Matching a required density within a set of crystals with the rock-salt structure

The objective was a density of 4.8 g/cm³, within 0.2 g/cm³, from one of 9 crystals with the rock-salt structure. Candidates were calculated one after another in VASP with MS-B86bl.

The table below gives the known mean atomic mass for every candidate.

| candidate | mean atomic mass (u) |
|---|---|
| MoC | 54.0 |
| GaAs | 72.3 |
| GaTe | 98.7 |
| MgSe | 51.6 |
| TaC | 96.5 |
| MgTe | 76.0 |
| CdSe | 95.7 |
| GaSe | 74.3 |
| GaS | 50.9 |

The candidates were ordered using a trend found in earlier results for crystals with the rock-salt structure: those with a higher mean atomic mass mostly had a higher density.

Run one was done for GaSe and gave 5.9 g/cm³. With the result too high, the search moved to a lower mean atomic mass: GaAs (72.3 u), which gave 6.4 g/cm³. The result for GaAs moved away from the target, contrary to the rule of thumb, so the mean atomic mass was not all that counted. The search continued. Since the value exceeded the target, MoC was chosen for its lower mean atomic mass of 54.0 u. The result was 8.7 g/cm³. With MoC, the value moved away from the target even though the mean atomic mass suggested otherwise. The search continued with this in mind. With the result too high, the search moved to a lower mean atomic mass: GaS (50.9 u), which gave 4.7 g/cm³. The requirement was met, and no further crystals were examined.